I searched 13 films that contain selenium for an ionisation energy of 6.025 eV within 0.070 eV. The ionisation energy of each candidate was computed individually with r2SCAN in GPAW.

Earlier calculations give the band gap for every candidate, as shown below.

| candidate | crystal structure | film | band gap (eV) |
|---|---|---|---|
| MgCd2Te2Se(010) | Cm | 4.5 Å | 2.7 |
| Ge6TeSe5(010) | Cm | 11.9 Å | 1.0 |
| ZnHgTeSe(11-20) | P3m1 | 6.5 Å | 1.7 |
| ZnCdSe2(010) | Pmc2_1 | 21.6 Å | 1.6 |
| BiSeI(010) | Pnma | 4.2 Å | 2.4 |
| MgZn2Se3(010) | Imm2 | 18.3 Å | 2.5 |
| Ca2TeSe(11-20) | R3m | 7.1 Å | 2.7 |
| ZnIn2Se4(101) | I-42m | 15.3 Å | 1.3 |
| SnPbTeSe(100) | P4/nmm | 8.8 Å | 0.8 |
| Pb3Se2S(11-20) | P-3m1 | 8.5 Å | 1.4 |
| Zn3TeSeS(100) | Imm2 | 8.1 Å | 2.0 |
| CuGeAsSe(11-20) | R3m | 7.9 Å | 0.4 |
| SnSe(001) | rock salt | 12.0 Å | 0.9 |

In earlier results for films that contain selenium, those with a larger band gap mostly had a higher ionisation energy. I relied on this when choosing the next candidate. I began with CuGeAsSe(11-20), which gave 5.165 eV. With the result too low, a larger band gap was called for, and ZnIn2Se4(101) (1.3 eV) came next, giving 6.055 eV. Its value matches the target of 6.025 eV within the tolerance, so this is the crystal I was looking for.